The search covers 9 films that contain oxygen. Goal: an electron affinity of 1.81 eV, within 0.10 eV. Each candidate is run separately with HSE06@PBE in GPAW. All crystals were relaxed with PBEsol first. Earlier calculations give the band gap of each candidate:

| candidate | crystal structure | film | band gap (eV) |
|---|---|---|---|
| Ga2O3(0001) | R-3c | 6.7 Å | 4.871 |
| Si4AsN3O2(110) | – | 9 Å, As at the surface | 1.499 |
| LiGaO2(001) | P4_12_12 | 4.8 Å | 4.238 |
| Li4SiGeO6(010) | Cm | 14.2 Å | 5.963 |
| ZrHfSeO3(010) | – | 10 Å, Se at the surface | 3.092 |
| Y2TeO6(10-11) | R-3 | 19.5 Å | 4.727 |
| LaTaSi2O8(100) | I-4m2 | 10.3 Å | 4.940 |
| LaYO3(010) | C2/m | 5.7 Å | 3.795 |
| ZrGeO4(100) | C2/m | 5.6 Å | 5.320 |

The choice rests on earlier results for films that contain oxygen. There, the electron affinity is mostly smaller where the band gap is larger.

1. To begin, LiGaO2(001) was calculated. It gives 3.16 eV.
2. Too high. A crystal with a larger band gap comes next: Li4SiGeO6(010), at 5.963 eV. It gives 1.39 eV.
3. A straight line through the last two results puts the target at a band gap of about 5.554 eV. Closest among those left is ZrGeO4(100) (5.320 eV), which gives 2.56 eV.

No match was found. Given the rule that guided the search and the values found so far, the band gap of the wanted crystal should fall between 5.320 eV and 5.963 eV. Every untried candidate lies outside that range. The nearest value came from Li4SiGeO6(010), at 1.39 eV.